### Biaxial strain in the (001) plane as a route to a target strain normal to the plane in LuNbSi2O8 (I-4m2)

Calculations with SevenNet-l3i5+D3(BJ) in SevenNet serve to find the biaxial strain in the (001) plane that brings the strain normal to the plane of LuNbSi2O8 (I-4m2) to 0.92 %, to within 0.20 %. Calculations are available only at -3, -1.5, +1.5 and +3 %, so the answer must be chosen from these settings.

In the first run, at +1.5 %, the value obtained is -0.91 %. The value so far is too low. Since a crystal that is stretched in a plane usually gets thinner across it, the next run uses -3 %, which gives 2.15 %. The last two points, joined by a straight line, meet the target at roughly -1.2 %. The closest available setting is -1.5 %, with a result of 1.02 %. The target is reached at -1.5 %, where the value is 1.02 %. In all, three runs were needed.